**Selecting from crystals that contain selenium by elastic constant C12**

Goal: among 15 crystals that contain selenium, find one with an elastic constant C12 of 47.79 GPa within 0.90 GPa. Each candidate is calculated in turn with Stillinger-Weber using LAMMPS 22 Jul 2025. The mean nearest-neighbour distance of each candidate is known from earlier calculations, as listed below.

```
candidate	structure	mean nearest-neighbour distance (Å)
Cd3HgSe4	P-43m	2.6223
Cd4HgSe2S3	R3m	2.5467
ZnSe	zinc blende	2.4547
Cd4Te2SeS	P3m1	2.6472
Zn2Cd5Se6S	R3m	2.5247
Zn2SeS	R3m	2.3827
Cd6TeSe2S3	P3m1	2.5699
Cd3HgSeS3	P3m1	2.5375
Hg5Te4Se	R3m	2.7448
Hg3SeS2	I-4m2	2.5560
ZnHgSe2	P3m1	2.4970
Cd4HgSe5	I-4m2	2.6216
Zn3Hg3Te5Se	P3m1	2.6538
Zn3CdTe2Se2	P3m1	2.5518
Zn3Te2Se	P3m1	2.5514
```

For crystals that contain selenium, a larger mean nearest-neighbour distance has mostly gone with a lower elastic constant C12 in earlier results. The choice is guided by that.

A first calculation, for Hg5Te4Se, returns 34.23 GPa. With the value too low, Cd3HgSe4 is tried next for its smaller mean nearest-neighbour distance of 2.6223 Å. Result: 38.21 GPa. Since the result falls short of the target, Zn2Cd5Se6S follows, with a smaller mean nearest-neighbour distance of 2.5247 Å, and yields 38.97 GPa. Below target, so the search moves to a smaller mean nearest-neighbour distance: ZnSe at 2.4547 Å gives 47.45 GPa. This is the crystal that was looked for. It meets 47.79 GPa, and the search needed four runs.